# Searching crystals of space group I4/m for a target effective electron mass

Using PBE in the unnamed plane-wave code, the effective electron mass is calculated candidate by candidate until one of the 9 crystals of space group I4/m comes within 0.01 mₑ of 0.86 mₑ. Listed below is the band gap of the candidates, as found in earlier calculations.

| candidate | band gap (eV) |
|---|---|
| Mg4CdO5 | 2.29 |
| HfPbO3 | 2.47 |
| B2Te5 | 0.82 |
| Ca2TaBiO6 | 2.55 |
| TaSn2SbO6 | 0.65 |
| MoTeO6 | 0.63 |
| Mg2ZrTiO6 | 2.55 |
| Zr4HfO10 | 3.37 |
| MgCd2WO6 | 1.76 |

Guided by earlier results for crystals of space group I4/m, the search assumes that a larger band gap mostly means a larger effective electron mass.

1. The search begins with B2Te5, which gives 0.36 mₑ.
2. Since the value is below the target, a candidate with a larger band gap is chosen: Zr4HfO10, at 3.37 eV. Its result is 0.86 mₑ.

Here the search is complete. This is the crystal that matches 0.86 mₑ.